# Tuning the lattice parameter c of CF4 (C2/c) by pressure

The task is to locate the pressure at which CF4 (C2/c) reaches a lattice parameter c of 7.7155 Å, with a tolerance of 0.0300 Å. Calculations were done with r2SCAN+D3(BJ)-ATM in the unnamed plane-wave code. Only the following settings can be checked: 0, 2, 4 and 8 GPa.

At 0 GPa, the starting point, the result is 8.3559 Å.

Current result: too high. It is known that pressure usually shortens the lattice parameters. That points to 2 GPa, which gives 8.0315 Å.

From the last two points, a linear estimate places the target at about 3.9 GPa. The run at 4 GPa, the closest setting, returns 7.8884 Å.

A straight line through the last two runs reaches the target at about 6.4 GPa. The nearest available setting is 8 GPa, which gives 7.7108 Å.

That is within tolerance of the target, so the search stops here.